At which biaxial strain in the (001) plane does the maximum instantaneous d-shell moment of Fe3Ni (C2/m) reach 2.283 μB, within 0.004 μB? PBEsol+DMFT calculations in w2dynamics answer this. Before these calculations, all structures had been relaxed with PBEsol. The DMFT results are for the paramagnetic state at 600 K. The entries for this crystal cover -1.6, -0.8, 0, +0.8 and +1.6 % and no other settings.

The first run, at -1.6 %, gives 2.262 μB. Because the first run, at the end of the range, gave too low a value, all remaining candidates lie on one side. The next is -0.8 %, with a result of 2.283 μB. The result lies within the tolerance, and the search stops here.